Finding the biaxial strain in its plane that gives VAlSe4 (single layer) a chosen work function

For VAlSe4 (single layer), the question is which biaxial strain in its plane gives a work function of 5.48 eV within 0.01 eV. It is answered with PBEsol calculations, run in GPAW. Calculations can be run only at the settings -0.75, 0, +0.75 and +1.5 %, so the answer has to be taken from among these values.

At +0.75 %, the first run yields 5.55 eV. This is too high. With only one run, the direction is not yet known, so a second run is made at +1.5 %. It gives 5.57 eV.

The last step went the wrong way, so the next run is at −0.75 %, on the other side. It gives 5.48 eV. This is within the tolerance of the target, so the search ends after three runs.

Below, the same runs are summarized in a single table, ordered as they were carried out.

```
strain (%),work function (eV)
0.75,5.55
1.5,5.57
-0.75,5.48
```